# Screening of crystals that contain calcium for a chosen formation energy

Among 17 crystals that contain calcium, one with a formation energy of −2.9911 eV/atom is sought. The tolerance is 0.1000 eV/atom. Calculations use PBEsol in VASP and cover one candidate per run.

The volume per atom of each candidate is known from earlier calculations. The values are listed below.

\begin{tabular}{lr}
\hline
candidate & volume per atom (Å³) \\
\hline
Ca3SnS (Pm-3m) & 28.81 \\
CaTiO3 (R3c) & 11.24 \\
SrCa (Pmma) & 46.26 \\
CaAlSiH (P3m1) & 16.78 \\
Ca2Bi (I4/mmm) & 32.11 \\
Ca2TeSe (R-3m) & 28.20 \\
Ca12Si3SnO4 (Im-3m) & 20.66 \\
BaCaMg4Bi4 (P2/m) & 31.45 \\
Ca3NbVO8 (Cm) & 13.74 \\
Ca2AgSn (Amm2) & 26.77 \\
CaMgPb2P4 (P222\_1) & 28.29 \\
Ca2YRuO6 (C2/m) & 12.75 \\
CaTi2S4 (C2/m) & 19.46 \\
CaMgSi2O6 (R-3) & 11.20 \\
Ca2NbFeO6 (P4/mmm) & 11.55 \\
CaLiAlCu (F-43m) & 18.02 \\
Ba3CaPd2O6 (C2) & 16.03 \\
\hline
\end{tabular}

Guide for the search: earlier results for crystals that contain calcium. In these, the formation energy is mostly higher where the volume per atom is larger.

Ca3SnS is calculated first. It gives −1.1529 eV/atom. The last result is too high. A crystal with a smaller volume per atom is next. This is Ca2YRuO6, with a volume per atom of 12.75 Å³. It gives −2.5417 eV/atom. The value lies above the target. So the next candidate should have a smaller volume per atom. CaMgSi2O6 is chosen, at 11.20 Å³. Its result is −2.9092 eV/atom. This crystal is the one sought. The search ends after three runs.